Objective: identify which of 12 crystals that contain lanthanum has a formation energy of -1.21 eV/atom, within 0.10 eV/atom. The formation energy is calculated with PBE in GPAW, one candidate at a time.

Each candidate's mean atomic mass is available in advance, as listed:

| candidate | structure | mean atomic mass (u) |
|---|---|---|
| Li3LaSeC | P3m1 | 41.79 |
| RbLaMn4As4 | C2/m | 74.38 |
| LaYCr2O6 | P4/mmm | 42.78 |
| LaGePb | P-6m2 | 139.58 |
| LaYS3 | P3m1 | 64.80 |
| NaLaHf2O6 | P4/mmm | 61.49 |
| La2Zn17 | R-3m | 73.12 |
| CaLaAlO4 | I4mm | 38.57 |
| La2GaAgAu4 | R-3m | 155.41 |
| LaN | rock salt | 76.46 |
| LaLuAl2O6 | R32 | 46.38 |
| LaCrO3 | cubic perovskite | 47.78 |

The choice of candidate follows a trend seen in earlier results for crystals that contain lanthanum. There, a higher mean atomic mass mostly comes with a higher formation energy.

First run: LaYCr2O6, giving -2.59 eV/atom.

The last value is too low. Moving to a higher mean atomic mass, the next candidate is LaN, with 76.46 u. It gives -1.27 eV/atom.

The target of -1.21 eV/atom is met by this crystal, and the search stops here.